### Volume per atom of Ge4TeSeS2 (I-4m2) as a function of pressure

At which pressure does the volume per atom of Ge4TeSeS2 (I-4m2) reach 20.023 Å³, within 0.100 Å³? We answer this with calculations using r2SCAN in VASP. For this question, the set of allowed settings is fixed: 0, 2, 4 and 8 GPa.

The first run, at 0 GPa, gives 22.150 Å³.

At this point the result is too high. It is known that pressure lowers the volume per atom. Applying this, the next setting is 4 GPa, and the run gives 20.918 Å³.

A linear estimate from the last two runs puts the target near 6.9 GPa. We use the closest available setting, 8 GPa. It gives 19.967 Å³.

This is within the tolerance, so the search ends.